The aim of this search is to find the pressure at which the volume per atom of TaWMo2Si4Ge4 (Imm2) reaches 14.1 Å³, within 0.1 Å³. Each run is a PBE calculation in CP2K 2026.2. The set of settings for which runs can be carried out is fixed to 0, 5, 10 and 20 GPa.

A first run is made at 0 GPa. It gives 14.9 Å³.

Because pressure lowers the volume per atom, and the value so far is too high, the workflow moves to 10 GPa. This run gives 14.1 Å³.

This value matches 14.1 Å³ within the tolerance, which ends the search.